Our question: among 10 silicon-doped crystals, which one has a substitution energy of 5.23 eV, to within 0.20 eV? Each candidate is calculated separately with r2SCAN in VASP.

From earlier calculations, we already know the change in volume per atom of each candidate. They are listed here.

| candidate | crystal structure | defect | change in volume (%) |
|---|---|---|---|
| AlGa2As3 | P3m1 | Si-doped, cell of 24 atoms | 0.310 |
| Al3GaIn2N6 | P3m1 | Si-doped, cell of 36 atoms | -0.177 |
| PtS | P4_2/mmc | Si-doped, cell of 32 atoms | 0.289 |
| VAl3 | I4/mmm | Si-doped, cell of 36 atoms | -0.565 |
| AlN | rock salt | Si-doped, cell of 54 atoms | 0.704 |
| AlGa3P4 | P-4m2 | Si-doped, cell of 32 atoms | 0.516 |
| AlAg | Pm | Si-doped, cell of 32 atoms | -0.188 |
| YSc3InN5 | R3m | Si-doped, cell of 30 atoms | 4.586 |
| B3PN2 | P3m1 | Si-doped, cell of 24 atoms | -0.283 |
| SrLiSb | Pnma | Si-doped, cell of 24 atoms | -1.659 |

For silicon-doped crystals, earlier results suggest that a larger change in volume per atom usually goes with a higher substitution energy. This helps us decide which candidate to try.

We start with Si-doped SrLiSb. The calculation gives 2.73 eV.

Since the value falls short, we look for a larger change in volume per atom. Si-doped PtS has 0.289 %, and its result is 1.92 eV.

For Si-doped PtS the value went the wrong way, which the rule of thumb did not predict. This shows the change in volume per atom is only part of the story, and the search continues. To bring the value up toward the target, we try Si-doped YSc3InN5, with a larger change in volume per atom of 4.586 %. The result is 6.57 eV.

The result is above the target. Following the rule of thumb, we move to a smaller change in volume per atom and choose Si-doped AlGa3P4 (0.516 %), which gives 2.03 eV.

Too low. The next candidate should have a larger change in volume per atom, so we take Si-doped AlN, at 0.704 %, and get 5.12 eV.

This is within the tolerance of the target, so this crystal is the one we were looking for.